The aim was to identify which of 15 crystals of space group Imm2 had a band gap of 0.8 eV within 0.1 eV. Candidates were calculated one after the other with LDA in VASP 6.6.1. Structural relaxation had been performed beforehand with r2SCAN.

The following table contains the mean atomic mass of all candidates, which was known in advance.

```
candidate    mean atomic mass (u)
LiIn2BiSeS                     93
Mg2Zn2CdS5                     45
Mg2Zn2CdTe5                    93
Al2Ga3As5                      64
La3Sc                         115
HfAu7Pt                       195
Ti2SiGeO8                      27
Na5LiC6                        16
Al2Ga3Sb5                      87
AlIn4As5                       86
MgHg2S3                        87
Ta2V2Si7Ge                     61
Al4GaSb5                       79
ZrHfSi2O8                      38
CsRbPdBr5Cl                    84
```

Previous results on crystals of space group Imm2 showed the mean atomic mass and the band gap mostly moving in opposite directions, those with a higher mean atomic mass having a smaller band gap. This guided the search.

The calculation for HfAu7Pt, the first candidate, yielded 0.0 eV.

The value lay below the target, and the search moved to a lower mean atomic mass. The candidate La3Sc, with a mean atomic mass of 115 u, gave 0.0 eV.

This result was too low, so a crystal with a lower mean atomic mass was taken next: CsRbPdBr5Cl, with 84 u, gave 0.5 eV.

From a straight line through the two latest results, the target was expected near a mean atomic mass of 65 u. We therefore calculated Al2Ga3As5, with 64 u, and obtained 0.9 eV.

This crystal was therefore identified as the one sought, and the search ended after four runs.